Target uniaxial stress of TaNbC2 (C2/m) and the corresponding strain along [001] under uniaxial stress

For TaNbC2 (C2/m), the strain along [001] under uniaxial stress that brings the uniaxial stress to -3.50 GPa within 0.80 GPa was sought through calculations with PBEsol in GPAW. Only the values -1.6, -0.8, +0.8 and +1.6 % can be sampled in the calculations.

Initially, a value of 7.60 GPa was obtained at +1.6 %.
Because more stretching needs more tensile stress, a value that is too high indicates on which side the next setting should lie. Accordingly, +0.8 % was tried, with a result of 3.90 GPa.
A linear estimate from the last two runs places the target near -0.80 %. The run was made at -0.8 %, the closest setting available, and gave -4.00 GPa.
The target is thus reached at -0.8 %, with -4.00 GPa.